CoPtO2 (R-3m): setting the mean nearest-neighbour distance with the pressure

The question here is at which pressure the mean nearest-neighbour distance of CoPtO2 (R-3m) reaches 1.909 Å, within 0.001 Å. We answer it with PET-MAD-S 1.6 calculations in UPET. The available settings are limited to 0, 1.5, 3, 4.5 and 6 GPa.

Our first try is at 6 GPa, which gives 1.906 Å. Our current value is too low, and pressure usually brings the atoms closer together. The search therefore moves to 3 GPa, which gives 1.912 Å. From a straight line through the previous two runs, the estimate is about 4.5 GPa. The next run is at 4.5 GPa, as near to it as we can get, giving 1.909 Å. The result is close enough to the target, so we are done after three runs.